**Selecting from crystals of space group P-4m2 by band gap**

Among 9 crystals of space group P-4m2, we seek a band gap of 2.81 eV, allowing a deviation of 0.10 eV. Calculations with MS2 in VASP 6.6.1 proceed one candidate at a time. We take the crystal structures from relaxations carried out beforehand with r2SCAN.

Before any calculation, we have the mean atomic mass of every candidate, as follows.

| candidate | mean atomic mass (u) |
|---|---|
| Zn4Te3Se | 90.41 |
| Ga2BiSb | 117.55 |
| AlGaIn2Sb4 | 101.67 |
| TaIr2Mo5 | 130.64 |
| LaNbO4 | 49.30 |
| Mg4Te3Se | 69.87 |
| Ca4Te3Se | 77.76 |
| ScTaO4 | 48.32 |
| AlGaIn2As4 | 78.25 |

The choice of the next candidate follows a trend seen in earlier results for crystals of space group P-4m2: a higher mean atomic mass mostly comes with a smaller band gap. We take Ga2BiSb first and obtain a band gap of 0.00 eV. This result is too low, so we turn to a crystal with a lower mean atomic mass: LaNbO4, whose mean atomic mass is 49.30 u. It gives 1.66 eV. The value lies below the target. We therefore choose ScTaO4, with a lower mean atomic mass of 48.32 u, and obtain 2.73 eV. The crystal therefore satisfies the condition, and the search stops here.